# Screening crystals of space group Pmmm by maximum zone-centre phonon frequency without LO shift

Using PET-MAD-S 1.6 in UPET 0.3.1, we go through 9 crystals of space group Pmmm one at a time, looking for a maximum zone-centre phonon frequency without LO shift of 348.60 cm⁻¹ within 7.00 cm⁻¹.

For reference, these are the volumes per atom of the candidates from earlier calculations.

| candidate | volume per atom (Å³) |
|---|---|
| TiVGe2 | 15.1 |
| ZrTi2MoSi4 | 15.4 |
| Ti2ZnSi | 14.8 |
| HfTi7Si8 | 14.9 |
| Mg2Sn2Te3S | 27.5 |
| Nb2AlCu | 15.6 |
| KLiPdBr4 | 29.7 |
| BaLaAu10 | 21.9 |
| TaW2Mo | 16.3 |

We can use a trend from earlier results. For crystals of space group Pmmm, the maximum zone-centre phonon frequency without LO shift is mostly lower where the volume per atom is larger.

The first candidate, TiVGe2, comes out at 357.01 cm⁻¹. That is too high, so next we take a crystal with a larger volume per atom: ZrTi2MoSi4, whose volume per atom is 15.4 Å³. It gives 417.68 cm⁻¹. The result for ZrTi2MoSi4 moved away from the target, against the rule of thumb, so the volume per atom is not all that counts. We carry on with the search. Since the result is above the target, we pick TaW2Mo, with a larger volume per atom of 16.3 Å³. Result: 223.45 cm⁻¹. A straight line through the last two results puts the target at a volume per atom of about 15.7 Å³. Of those left, Nb2AlCu comes nearest (15.6 Å³), and it gives 345.79 cm⁻¹. This crystal meets the target, and we stop after four runs.